### Search among crystals that contain boron for a given elastic constant C11

I want to find which of the 12 crystals that contain boron reaches an elastic constant C11 of 677 GPa, within 20 GPa. To answer this I calculate one candidate at a time with r2SCAN in VASP 6.6.1. I collected the formation energy of the candidates from earlier calculations in the following table.

| candidate | structure | formation energy (eV/atom) |
|---|---|---|
| B3P2N | P3m1 | -0.32 |
| Cd3BN3 | P4/mmm | 0.05 |
| InBSbP | R3m | 0.03 |
| GaB2SbAs2 | P3m1 | 0.05 |
| BPO4 | I-4 | -2.53 |
| HfTaB2 | P4/mmm | -0.61 |
| In2BAsP2 | I-4m2 | -0.01 |
| TiB2 | P6/mmm | -1.10 |
| BN | wurtzite | -1.34 |
| In2BAsP2 | P3m1 | 0.04 |
| BAs | zinc blende | -0.11 |
| YB2C2 | P4/mbm | -0.59 |

Earlier results for crystals that contain boron show that those with a higher formation energy mostly have a lower elastic constant C11. This relation guides the choice among the candidates.

Starting with YB2C2, I obtain an elastic constant C11 of 524 GPa.

Below the target, so next comes TiB2, whose formation energy is lower at -1.10 eV/atom. It gives 681 GPa.

This crystal meets the criterion, so I stopped after two runs.